**Finding the pressure that gives FeNi4Ru3 (R-3m) a wanted volume per atom**

At which pressure does FeNi4Ru3 (R-3m) have a volume per atom of 11.99 Å³, within 0.02 Å³? To find out, we run PBE calculations in VASP at several settings. Calculations are available only at 0, 2.5, 5 and 7.5 GPa, so the answer has to be chosen from among these settings.

A first calculation at 7.5 GPa yields 11.86 Å³. The result up to now is too low. It is known that pressure lowers the volume per atom, so the setting should be changed in that sense, and we therefore try 5 GPa, obtaining 11.98 Å³. That is close enough to the target, and the search is complete after two runs.